Calculations with rev-vdW-DF2 in VASP are performed on one candidate at a time to find which of 8 crystals that contain lead has a band gap of 0.261 eV, within 0.050 eV. The formation energy of each candidate, known from earlier calculations, is listed in the following table.

```
candidate   structure  formation energy (eV/atom)
ZnPbS2           P4mm                      -0.456
PbSnS3            R3m                      -0.473
Mo2GePbTe6         R3                       0.043
PbTiO3           Amm2                      -2.546
Pb3TeO6        P2_1/m                      -1.165
HgPb2I6          P3m1                      -0.790
CdCuPb2O4        P4mm                      -0.973
BePbSeS          P3m1                      -0.553
```

Among crystals that contain lead, a higher formation energy has been found in earlier results to go mostly with a smaller band gap, and the selection was guided accordingly.

The first crystal examined is ZnPbS2, and its band gap is 0.000 eV.

The result lies below the target. Accordingly, HgPb2I6, whose formation energy of -0.790 eV/atom is lower, is calculated next and gives 1.223 eV.

A straight line through the last two results places the target at a formation energy of about -0.527 eV/atom. Of the remaining candidates, BePbSeS comes nearest (-0.553 eV/atom) and gives 0.384 eV.

From a straight line through the last two points, the target is expected near a formation energy of -0.518 eV/atom. Among those remaining, PbSnS3 (-0.473 eV/atom) is nearest, and its calculation gives 0.000 eV.

After four runs, the search was concluded without a match. A formation energy between -0.553 eV/atom and -0.473 eV/atom is indicated for the sought crystal by the guiding rule and the data collected, but no untried candidate lies within that range. The nearest result was that of BePbSeS, 0.384 eV.